Picking one of the crystals of space group I4/mcm by its mean nearest-neighbour distance

The search runs over 8 crystals of space group I4/mcm. The target mean nearest-neighbour distance is 2.660 Å, within 0.010 Å. One candidate at a time gets an rMS-RPBEl calculation in VASP. For each candidate, the mean atomic mass is already known. Here it is:

```
candidate,mean atomic mass (u)
V2Co,53.61
In2Cu,97.73
SnPbO3,74.78
Al2Cu,39.17
Ta2Co,140.28
CoMo2,83.61
CuAg2,93.10
Hf2Co,138.64
```

Earlier results for crystals of space group I4/mcm show a trend. Those with a higher mean atomic mass mostly have a larger mean nearest-neighbour distance. We use this to guide the choice.

The search begins with CoMo2. Its mean nearest-neighbour distance is 2.475 Å.

The value is below the target. Next comes a crystal with a higher mean atomic mass: Hf2Co, at 138.64 u. Its result is 2.667 Å.

This is close enough to 2.660 Å. So this crystal is the one we wanted.